The aim is to identify the strain along [111] under uniaxial stress for which BeSe (zinc blende) exhibits a density of 4.27 g/cm³ within 0.01 g/cm³. The calculations employ PBEsol as implemented in VASP. In the present work, only the settings -1.5, -0.75, 0, +0.75 and +1.5 % were accessible to calculation.

The first run, at 0 %, gives 4.32 g/cm³. The value obtained so far is too high. Since stretching a crystal usually lowers its density, the next run used +1.5 %, which gave 4.27 g/cm³. With this result inside the tolerance, the search is complete after two runs in total.